**Finding the strain along the line at right angles to a shortest lattice vector under uniaxial stress that gives BiSb3Te3Se3 (single layer) a chosen band gap**

The strain along the line at right angles to a shortest lattice vector under uniaxial stress is varied until the band gap of BiSb3Te3Se3 (single layer), calculated with LDA in GPAW 26.7.0, lies within 0.010 eV of 0.568 eV. The structures were relaxed beforehand with PBEsol. The choice is limited to 0, +1, +2 and +3 %, since runs are possible only there.

The search starts at +2 %, which gives 0.632 eV. This is too high, and one run does not show which way to go, so a second run follows at 0 %. It gives 0.766 eV. Through the last two results, a straight line meets the target at about +3.0 %, so the next run is at +3 %. It gives 0.562 eV. This meets the target of 0.568 eV within the tolerance after three runs.

For reference, the runs are listed below in the order they were made.

```
strain (%)  band gap (eV)
2                   0.632
0                   0.766
3                   0.562
```